The thickness of a film with (110) faces is sought at which RuSi (CsCl type) has a density of states near the Fermi level of 0.42 states/eV per atom (tolerance 0.02 states/eV per atom). Runs are done with PW91 in SIESTA. Prior to these calculations, all structures had been relaxed with PBE. The available settings are limited to 4.2, 6.2, 8.3 and 10.4 Å, and no runs are possible in between.

The first run, at 10.4 Å, gives 0.35 states/eV per atom. Setting 6.2 Å was chosen next. The first run, at the end of the available range, had given a value below the target, which leaves only settings on one side. The run with 6.2 Å gives 0.52 states/eV per atom. The results at 6.2 Å and 10.4 Å bracket the target. A run at 8.3 Å, between them, yields 0.42 states/eV per atom. This agrees with the target within tolerance, which ends the search.

For reference, the following table gives every run made so far, in chronological order.

| thickness (Å) | DOS within 0.2 eV of the Fermi level (states/eV per atom) |
|---|---|
| 10.4 | 0.35 |
| 6.2 | 0.52 |
| 8.3 | 0.42 |